The strain along [010] under uniaxial stress at which the volume per atom of NbRuO4 (Cmmm) reaches 11.14 Å³, within 0.02 Å³, is sought by calculations with PBEsol in Quantum ESPRESSO 7.5. The available settings are limited to -2.4, -1.2, 0, +1.2 and +2.4 %.

A value of 11.04 Å³ results from the initial run at 0 %.

The value obtained so far is too low. Since stretching a crystal usually gives it more volume, +2.4 % was run next, and 11.22 Å³ was obtained.

From a straight line through the two most recent results, the target is expected near +1.3 %. At +1.2 %, the closest available setting, 11.13 Å³ is obtained.

The target of 11.14 Å³ is thereby met within the tolerance. No further runs are needed.